The aim is to find the share of Ti replaced by Zr for which TiN (rock salt) has a shear modulus of 134.19 GPa, to within 0.50 GPa. Calculations with PET-OMAD-S, carried out in UPET 0.3.1, serve this purpose. The set of permitted settings comprises 0, 25, 50, 75 and 100 % and nothing beyond these.

The first run, at 75 %, gives 135.41 GPa. This value is too high, and a single run does not indicate in which direction to proceed. A second run is therefore made at 100 %, giving 134.08 GPa. This value lies within the tolerance, and the search concludes.